## Finding the biaxial strain in the (001) plane that gives SiGeO4 (Cmmm) a target electronic permittivity

The question is at which biaxial strain in the (001) plane the electronic permittivity of SiGeO4 (Cmmm) reaches 3.82, within 0.01. I answered it with PBEsol calculations in VASP. For this I'm restricted to runs at -3, -1.5, 0, +1.5 and +3 %.

I started at +1.5 % and got 3.92.

This is above the target, but one run isn't enough to know where to go, so the second run was at 0 %, giving 3.89.

Linearly, the last two runs point to about -3.5 %. I used -3 %, the nearest available setting, which comes out at 3.83.

Since this is within the tolerance, I ended the search here.

I've put every run from above into the table below, in chronological order.

| strain (%) | electronic relative permittivity |
|---|---|
| 1.5 | 3.92 |
| 0 | 3.89 |
| -3 | 3.83 |